Which strain along [1-100] under uniaxial stress brings AlBN2 (P3m1) to the wanted mean nearest-neighbour distance

At which strain along [1-100] under uniaxial stress does AlBN2 (P3m1) reach a mean nearest-neighbour distance of 1.631 Å, within 0.001 Å? I worked this out with PBEsol calculations in VASP. The setup allows runs at -2.25, -1.5, -0.75 and 0 %, but not at any other setting.

At -2.25 %, the first result was 1.626 Å. With the current value too low, and given that stretching a crystal usually moves its atoms apart, the sensible next step was -0.75 %. It produced 1.636 Å.

Going by a straight line through the last two points, about -1.50 % should hit the target. The nearest setting, -1.5 %, gave 1.631 Å. That meets the target: at -1.5 %, the value is 1.631 Å. It took three runs.